The minimum direct gap of crystals that contain germanium and the search for a target value

Using GLLB-SC in GPAW 26.7.0, we calculate the minimum direct gap of 12 crystals that contain germanium one by one until a value of 3.85 eV, within 0.10 eV, is found. Before these calculations, the structures were relaxed with a different method, PBE. Before the search begins, the mean atomic mass is known for all candidates. The values are listed below.

```
candidate       structure  mean atomic mass (u)
GeSnSe2               R3m                 87.32
Si2Ge3Sn           Pmn2_1                 65.46
ZrPtGe       half-Heusler                119.64
TiPtGe       half-Heusler                105.19
SiGe3O8              Immm                 31.16
GeO2               P3_221                 34.88
Ge2SnN4              Imma                 45.71
GeO2             P4_2/mnm                 34.88
Si7GeSn2               Cm                 50.66
SrGeO3                R32                 41.65
Ti3Pt3SiGe2          P3m1                100.24
GeSiC2             P6_3mc                 31.18
```

For crystals that contain germanium, earlier results indicate that the minimum direct gap is mostly smaller where the mean atomic mass is higher. The choice of candidates follows this trend. The search opens with GeO2 (P4_2/mnm), which gives 2.95 eV. The result lies below the target, and we therefore turn to a crystal with a lower mean atomic mass: SiGe3O8, whose mean atomic mass is 31.16 u. It gives 3.87 eV. This is close enough to the target of 3.85 eV, so this is the crystal we set out to find.